### Finding the strain along [001] under uniaxial stress that gives Si3Ge4Sn (P-4m2) a set band gap

We want the strain along [001] under uniaxial stress at which the band gap of Si3Ge4Sn (P-4m2) reaches 0.36 eV, within 0.01 eV. r2SCAN calculations in the unnamed code answer this. We can run the calculation only at -1.6, -0.8, 0, +0.8 and +1.6 %.

The search starts at 0 %, with a result of 0.44 eV. This is above the target. We do not yet know the direction, so a second run at +1.6 % follows. It yields 0.51 eV. We draw a straight line through the last two results. It hits the target near -1.83 %. We run at -1.6 %, the closest setting, and get 0.36 eV. This is close enough. We end the search here.